Which of 10 crystals that contain hafnium has an elastic constant C13 of 178 GPa, within a tolerance of 4 GPa? To answer this, the elastic constant C13 is computed for each candidate in turn with SevenNet-l3i5 in SevenNet 0.13.0.

Earlier calculations provide the volume per atom of each candidate, as listed in the following table.

| candidate | volume per atom (Å³) |
|---|---|
| Hf2TiC3 (P-3m1) | 11.80 |
| Hf5CN4 (R-3m) | 11.86 |
| Hf3NbS8 (I-42m) | 20.35 |
| Zr3HfTi2N6 (P-3m1) | 11.30 |
| HfTiNiSi2 (I-4m2) | 15.12 |
| Hf2SN2 (P6_3/mmc) | 14.32 |
| Hf2NbO6 (P-3m1) | 10.84 |
| NaLaHf2O6 (P4/mmm) | 13.83 |
| HfNb3O8 (P-42m) | 11.12 |
| ZrHfTiN3 (P3m1) | 11.23 |

Among crystals that contain hafnium, previous calculations indicate that a larger volume per atom generally accompanies a lower elastic constant C13. The search is directed accordingly. The search begins with Hf2SN2, for which the calculation gives 102 GPa. As the result is too low, Hf2NbO6 is chosen next, its volume per atom of 10.84 Å³ being smaller. It produces 218 GPa. Joining the last two results by a straight line indicates a volume per atom of roughly 12.04 Å³ for the target. The nearest remaining candidate is Hf5CN4 (11.86 Å³), which gives 181 GPa. Accordingly, this is the crystal sought, and no further candidates need to be examined.